For Si7Ge3C2 (Cm), the longitudinal speed of sound depends on the share of Ge replaced by Sn. The search seeks a longitudinal speed of sound of 4.86 km/s, within 0.10 km/s. The calculations use UPET with PET-OMat-S. Calculations are available only at 0, 33.3, 66.7 and 100 %.

The first run is made at 33.3 %. The result is 6.65 km/s. The value is too high. With only one run, the direction is unclear. A run at 0 % gives 7.23 km/s. The value moved away from the target. So 100 %, in the other direction, is tried next. It gives 4.90 km/s. This is close enough to the target. The search took three runs in all.